At which biaxial strain in the (0001) plane does MoN (NiAs type) attain a Fermi velocity of 7.021 ×10⁵ m/s (tolerance 0.007 ×10⁵ m/s)? This is addressed with LDA calculations performed in FLEUR. Crystal structures were relaxed beforehand with PBEsol. Calculations are available only at the following settings: -1, -0.5, 0, +0.5 and +1 %.

The search starts at 0 %, giving 7.060 ×10⁵ m/s. Too high. To determine the trend, a second run is made at −0.5 %, yielding 7.085 ×10⁵ m/s. A linear fit to the two most recent results places the target near +0.78 %. At +1 %, the nearest setting available, the result is 6.964 ×10⁵ m/s. The linear estimate is +0.29 %. The nearest setting, +0.5 %, is calculated next and gives 7.018 ×10⁵ m/s. This meets the target of 7.021 ×10⁵ m/s within tolerance, and the search stops.